At what pressure does the density of Co3NiSi4 (R3) equal 6.673 g/cm³ to within 0.010 g/cm³? This is determined by CHGNet 0.3.0 calculations in the chgnet package. Runs can be performed at 0, 1.5, 3 and 6 GPa, and at no other setting.

A first calculation at 0 GPa returns 6.558 g/cm³. It is known that pressure raises the density. With the present value too low, the next run uses 3 GPa and gives 6.666 g/cm³. This meets the target: at 3 GPa the value is 6.666 g/cm³.